# Selecting from crystals of space group P3m1 that contain carbon by maximum zone-centre phonon frequency without LO shift

We look for a crystal among 9 crystals of space group P3m1 that contain carbon with a maximum zone-centre phonon frequency without LO shift of 671.03 cm⁻¹, to within 5.00 cm⁻¹. Each candidate is calculated separately, using PET-OMAD-S in UPET. The table below lists the mean nearest-neighbour distance of every candidate, as known from earlier calculations.

\begin{tabular}{lr}
\hline
candidate & mean nearest-neighbour distance (Å) \\
\hline
Sc2CS & 2.20 \\
Hf2TaC2N & 2.23 \\
WSiC2 & 1.92 \\
ZrSi7C8 & 1.91 \\
Ti3Nb3Al2C4 & 2.25 \\
Zr3Ta2MoC6 & 2.24 \\
ZrTa4WC6 & 2.21 \\
TaNb2MoC2 & 2.15 \\
TiMoCN & 2.14 \\
\hline
\end{tabular}

To choose the next candidate, the workflow relies on earlier results for crystals of space group P3m1 that contain carbon: in these, a larger mean nearest-neighbour distance mostly comes with a lower maximum zone-centre phonon frequency without LO shift.

1. First up is ZrTa4WC6, with a result of 707.10 cm⁻¹.
2. Too high, so we choose a larger mean nearest-neighbour distance. The next candidate is Ti3Nb3Al2C4 (2.25 Å), which gives 655.33 cm⁻¹.
3. A linear estimate based on the last two results points to a mean nearest-neighbour distance of about 2.24 Å. The nearest candidate still available is Zr3Ta2MoC6, with 2.24 Å. It gives 697.20 cm⁻¹.

The search ends here without a match. Judging from the results so far and the rule that guided the search, the crystal we want should have a mean nearest-neighbour distance between 2.24 Å and 2.25 Å, but none of the untried candidates falls in that range. The closest result was that of Ti3Nb3Al2C4, at 655.33 cm⁻¹.